# Finding the strain along [0001] under uniaxial stress that gives ZrHfTiN3 (P3m1) a chosen volume per atom

At which strain along [0001] under uniaxial stress does the volume per atom of ZrHfTiN3 (P3m1) reach 11.141 Å³, within 0.005 Å³? Calculations with PBE in VASP answer this. Runs can be made at -1, -0.5, 0, +0.5 and +1 % only.

A first calculation at 0 % yields 11.174 Å³. The last result was too high. In general, stretching a crystal usually gives it more volume. This led to -0.5 % as the next setting, with a result of 11.152 Å³. The direction was right, but the step was too short. A run at -1 % follows. The result is 11.129 Å³. The search found no setting within the tolerance. The target of 11.141 Å³ falls between the results for -1 % and -0.5 %. No setting lies between these two. The best result is that for -0.5 %, 11.152 Å³. A linear estimate puts the target at about -0.74 %.